The target is a Debye temperature of 193.73 K, within 9.00 K, among 12 crystals that contain selenium. Each candidate's Debye temperature is calculated in turn with PET-OMAD-S+D3(BJ) in UPET 0.3.1.

Previous calculations provide the volume per atom for all candidates, as follows:

| candidate | structure | volume per atom (Å³) |
|---|---|---|
| Zn7Se3S4 | R3m | 19.9 |
| Mg2SeS | P-4m2 | 23.5 |
| ZnCdSe2 | P3m1 | 24.4 |
| BaSeS | Cc | 28.8 |
| Zn5Te2Se2S | Imm2 | 23.1 |
| Cd6SeS5 | P-4m2 | 24.5 |
| GaBiSeO6 | P312 | 11.8 |
| MgZn5Se6 | Pmm2 | 22.2 |
| Zn5CdTe3Se3 | P3m1 | 25.2 |
| InCd2CuSe4 | I-42m | 25.2 |
| ZrHf3Si4Se4 | I4mm | 17.0 |
| MgZnSe2 | P6_3mc | 23.4 |

In earlier results for crystals that contain selenium, the Debye temperature was mostly lower where the volume per atom was larger. I took this as the guide for the search.

I started with Zn5Te2Se2S. Its Debye temperature comes out as 256.42 K. Above the target. InCd2CuSe4 has a larger volume per atom, 25.2 Å³, and gives 191.76 K. So this crystal is the one that was wanted, and no further candidates need to be checked.